# The minimum direct gap of NbGaPb2O6 (P4/mmm) and the biaxial strain in the (100) plane that delivers it

The aim here is to find the biaxial strain in the (100) plane at which NbGaPb2O6 (P4/mmm) has a minimum direct gap of 1.150 eV, give or take 0.007 eV, using calculations with PBE in SIESTA. The structures used here come from an earlier relaxation with PBEsol, a different method from the one used for the values. The calculations can only be run at a fixed set of settings, however: -0.5, 0, +0.5 and +1 %.

Starting at 0 %, we obtain 1.102 eV. The value falls short of the target. With only one point, the direction is not yet clear, so we try +1 % next, which yields 1.192 eV. On a straight line through the last two points, the target falls at about +0.53 %. The closest setting we can use is +0.5 %, and it yields 1.148 eV. That lies within the tolerance, and no further runs are needed.